Choosing the biaxial strain in the (001) plane that gives Zr2HfTiO8 (I-42m) a wanted density

The question is at which biaxial strain in the (001) plane the density of Zr2HfTiO8 (I-42m) reaches 6.67 g/cm³, within 0.01 g/cm³. Calculations with r2SCAN in the unnamed plane-wave code answer it. We can run calculations at the following settings only: 0, +0.75, +1.5 and +2.25 %.

The search starts at 0 %. The result is 6.75 g/cm³. At this point the value is too high. The relevant fact is that stretching a crystal usually lowers its density. This points to +1.5 % as the next setting. The run gives 6.61 g/cm³. By a linear estimate, the target lies at about +0.86 %. We take the nearest available setting, +0.75 %. The result is 6.67 g/cm³. This value is close enough to 6.67 g/cm³. The search ends after three runs.